# Screening crystals that contain tellurium for a target maximum zone-centre phonon frequency without LO shift

Using rev-vdW-DF2 in Quantum ESPRESSO 7.5, we look for a crystal with a maximum zone-centre phonon frequency without LO shift of 437 cm⁻¹, within 10 cm⁻¹, among 11 crystals that contain tellurium. The candidates are calculated one by one.

We already know the mean atomic mass of all candidates. They are listed below.

| candidate | structure | mean atomic mass (u) |
|---|---|---|
| In2TeSe | R3m | 109 |
| Al2TeSe | R3m | 65 |
| WMoTe3Se | P3m1 | 124 |
| CdTe | rock salt | 120 |
| WMoTe3S | P3m1 | 116 |
| GeTe | R3m | 100 |
| TaWTe4 | P-6m2 | 146 |
| WMoTe4 | P-6m2 | 132 |
| AlSiTe | R-3m | 61 |
| Al2TeSe | P-6m2 | 65 |
| MoTeSe | P-6m2 | 101 |

To choose the next candidate, we use a trend seen in earlier results for crystals that contain tellurium: those with a higher mean atomic mass mostly have a lower maximum zone-centre phonon frequency without LO shift. Starting with AlSiTe, we get a maximum zone-centre phonon frequency without LO shift of 472 cm⁻¹. We need a lower result, which points to a higher mean atomic mass. Al2TeSe (R3m), with 65 u, gives 435 cm⁻¹. The result is within the tolerance, and this crystal is the one the search was after.